### Screening crystals of space group P-6m2 that contain nitrogen for a target longitudinal speed of sound

The task is to find which of 9 crystals of space group P-6m2 that contain nitrogen has a longitudinal speed of sound of 6.5 km/s, within 0.1 km/s. We shall calculate the longitudinal speed of sound with PET-OMAD-S in UPET 0.3.1, taking one candidate after another. The mean atomic mass is already known for all the candidates. It is listed below.

```
candidate  mean atomic mass (u)
HfNbN2                    74.85
TiTaN2                    64.21
Zr2HfN3                   67.16
Ta2MoN3                   83.31
MgMoN2                    37.07
Ti3MoN4                   36.95
Hf3MoN4                   85.93
NbW2CN2                   83.44
Zr3MoN4                   53.21
```

For crystals of space group P-6m2 that contain nitrogen, earlier results suggest that the longitudinal speed of sound is mostly lower where the mean atomic mass is higher. This is our guide in choosing the next candidate.

Our first calculation is for Zr2HfN3, and it gives 6.7 km/s. Since the value is too high, we look for a higher mean atomic mass. Ta2MoN3 has 83.31 u, and its result is 6.5 km/s. The result is near enough to 6.5 km/s, and this crystal is the one we wanted.